For TaNbRh6 (P4/mmm), we search for the biaxial strain in the (001) plane at which the refractive index at 193 nm equals 0.907 within 0.005. All runs use PBEsol in GPAW 26.7.0. Only -4.5, -3, -1.5 and 0 % are available as settings for the runs.

We start at 0 % and obtain 0.821.
We start at the end of the available settings, and the value comes out too low. The remaining settings all lie on one side, so we take -3 % next and find 0.904.
With this run the target 0.907 is met within the tolerance. The search is complete after two runs.